Looking through crystals of two elements for a given longitudinal speed of sound

Among 8 crystals of two elements, I searched for one with a longitudinal speed of sound of 2.631 km/s, within 0.070 km/s. The calculations used PBE+D3(BJ) in CP2K, one candidate per run. Here is the mean nearest-neighbour distance of each candidate, taken from earlier calculations.

```
candidate    structure  mean nearest-neighbour distance (Å)
GaSb       zinc blende                                 2.66
AlAs         NiAs type                                 2.62
CdS          rock salt                                 2.73
CdSe          wurtzite                                 2.66
InN        zinc blende                                 2.18
LiPb         CsCl type                                 3.04
Li3Ag         P6_3/mmc                                 2.75
CdS          NiAs type                                 2.74
```

The choice was guided by earlier results for crystals of two elements. In those, a larger mean nearest-neighbour distance mostly came with a lower longitudinal speed of sound. The search began with CdS (rock salt). That gives 4.648 km/s. The result is above the target. I moved to a crystal with a larger mean nearest-neighbour distance, LiPb with 3.04 Å. It comes out at 2.588 km/s. That matches the target of 2.631 km/s. The search ends with this crystal, after two runs.